Here is the search for a Fermi velocity of 7.86 ×10⁵ m/s, within 0.20 ×10⁵ m/s, among 13 crystals of space group Cmmm that contain molybdenum. Each candidate was calculated in turn with PBE in FLEUR MaX-R8.1. The crystal structures were relaxed with PBEsol before these calculations. The table gives the mean atomic mass, known beforehand, for each candidate.

| candidate | mean atomic mass (u) |
|---|---|
| AlMo | 61 |
| TiMo3 | 84 |
| AlCo2Mo | 60 |
| NbCo2Mo | 77 |
| AgMo3 | 99 |
| TaMo3 | 117 |
| NbWMo2 | 117 |
| TaCo2Mo | 99 |
| NbMo | 94 |
| TaMo | 138 |
| TiMo | 72 |
| TiCo2Mo | 65 |
| WMo | 140 |

Earlier results for crystals of space group Cmmm that contain molybdenum show that those with a higher mean atomic mass mostly have a higher Fermi velocity as well, so I used that to guide the choice. AlCo2Mo came first and gave 2.81 ×10⁵ m/s. Too low, so I picked WMo, whose mean atomic mass of 140 u is higher. Its result was 7.77 ×10⁵ m/s. This one fits, and the search ended after two runs.